Among 8 crystals of space group I-4, the one with a mean nearest-neighbour distance of 2.39 Å, within 0.02 Å, was sought by calculating one candidate after another with MACE-MPA-0 in MACE 0.3.16. The following table gives the known mean atomic mass of each candidate.

| candidate | mean atomic mass (u) |
|---|---|
| Mg4SiSnO8 | 26.6 |
| BeCd4Se5 | 85.4 |
| BaLiAgGeSe4 | 80.1 |
| LaScTa2O8 | 56.1 |
| NaLaZrHfO6 | 52.8 |
| HfSi4GeN8 | 34.0 |
| AlGa4N5 | 37.6 |
| CdCuAgSiS4 | 55.0 |

Among crystals of space group I-4, a higher mean atomic mass has mostly gone along with a larger mean nearest-neighbour distance in earlier results, which served as a guide in this search. The first candidate is HfSi4GeN8, whose mean nearest-neighbour distance comes out as 1.78 Å. Since the result lies below the target, the next candidate has a higher mean atomic mass. It is BaLiAgGeSe4, at 80.1 u, and it gives 2.59 Å. To bring the value down, the search moves to a lower mean atomic mass and takes LaScTa2O8 (56.1 u), which gives 1.97 Å. Taken together, the results so far and the rule guiding the search place the sought crystal at a mean atomic mass between 56.1 u and 80.1 u. None of the untried candidates falls in that interval, so the search ends here without a match. The nearest result was that of BaLiAgGeSe4, at 2.59 Å.